### Search over strain along a shortest lattice vector under uniaxial stress for a target electron affinity in VReS4 (single layer)

Calculations with r2SCAN in VASP were used to determine at which strain along a shortest lattice vector under uniaxial stress the electron affinity of VReS4 (single layer) comes to 4.707 eV, within 0.020 eV. Runs are available at 0, +1.5, +3 and +4.5 % and at no other settings, which means the setting in question can only be one of these.

Starting at 0 %, the calculation gives 4.612 eV. The first run sat at one end of the available settings, and its value came out too low. That left settings on one side only, so the search moved to +3 %, which gave 4.817 eV.

A straight line through the last two runs reaches the target at about +1.4 %, so the nearest available setting, +1.5 %, is taken next and gives 4.712 eV. That is close enough to 4.707 eV to fall within the tolerance, and no further runs were needed.